Finding the thickness of a film with (11-20) faces at which CsKPtBr3Cl3 (R3m) reaches a target ionisation energy

The question: at which thickness of a film with (11-20) faces does the ionisation energy of CsKPtBr3Cl3 (R3m) reach 6.478 eV, within 0.006 eV? We answer it with PBEsol calculations in SIESTA. The crystal structures were relaxed beforehand with PBE. Runs are possible only at 3.7, 7.5, 11.2 and 15 Å.

Starting at 11.2 Å gives 6.493 eV. The result lies above the target. To see which way to move, we run at 7.5 Å. The value there is 6.479 eV. Close enough. The search stops after two runs.